The aim here is to find the strain along [110] under uniaxial stress at which the transverse strain of Si2GeSn (P-4m2) reaches 0.56 % within 0.05 %, using PET-OMAD-S calculations in UPET. Runs are available at -1.6, -0.8, +0.8 and +1.6 % and at no other settings, which means the setting in question can only be one of these.

A first calculation at +0.8 % yields −0.26 %. It is known that a crystal that is stretched in one direction usually shrinks across it. With the current value too low, this pointed the search toward −0.8 %, and the run there gave 0.27 %. Drawing a straight line through the two most recent points puts the target at roughly −1.68 %, and the run at −1.6 %, the nearest available setting, yields 0.54 %. The result is within the tolerance of the target, which concludes the search.